This search looked for a crystal among 15 crystals of space group P4mm that contain nitrogen with a density of 7.39 g/cm³, within 0.30 g/cm³. The density was computed one candidate at a time, with PBE in VASP 6.6.1.

The table below gives the mean atomic mass of every candidate, which was known before the search.

| candidate | mean atomic mass (u) |
|---|---|
| Zr3Nb3C2N4 | 53 |
| Nb2CrWN2 | 75 |
| Hf3WCN3 | 97 |
| TiNbCr2N2 | 45 |
| YSc2GaN4 | 38 |
| Hf3MoC2N2 | 85 |
| Ta3Mo3N4 | 89 |
| Cd2Ni3Pd3N2 | 75 |
| Zr2HgN2 | 82 |
| ZrRu2MoN2 | 70 |
| ZrHf3C2N2 | 85 |
| Y2ScAlN4 | 38 |
| ZrNbCN | 53 |
| Ba2ScVN4 | 53 |
| YSc2AlN4 | 33 |

Earlier results for crystals of space group P4mm that contain nitrogen showed that those with a higher mean atomic mass mostly had a higher density, and this was used to guide the choice of candidates. The search began with ZrHf3C2N2. Its density came out as 11.50 g/cm³. The value was too high. The next candidate therefore had a lower mean atomic mass: Zr3Nb3C2N4, with 53 u, which gave 7.52 g/cm³. This was the crystal that was being looked for, so the search ended.